Using PBEsol in GPAW, we calculate the effective electron mass of 11 crystals that contain hafnium one by one until one reaches 0.72 mₑ within 0.03 mₑ. The crystal structures were relaxed beforehand with PBE.

The table lists the band gap of each candidate as obtained in earlier calculations.

```
candidate,structure,band gap (eV)
HfGeSn2O8,Immm,1.170
HfTiPb2O6,R3m,2.570
HfTiSi8C10,Cm,0.942
SrHfTiPbO6,Pmmm,2.243
BaSrHf2O6,I-42m,3.758
HfIn2SiO7,Cm,2.554
ZrHfO4,P-4m2,4.185
Zr2HfGeS8,C222,0.473
Hf2SiGeO8,I-4,4.277
BaSrHfTiO6,Pmmm,2.282
HfZnF6,Fm-3m,6.102
```

Among crystals that contain hafnium, a larger band gap has mostly gone with a larger effective electron mass in earlier results, and the choice follows this.

Starting with Hf2SiGeO8, we obtain an effective electron mass of 1.20 mₑ. The result is above the target, so the next candidate has a smaller band gap. SrHfTiPbO6, at 2.243 eV, gives 0.73 mₑ. This crystal is therefore the one looked for. Search complete after two runs.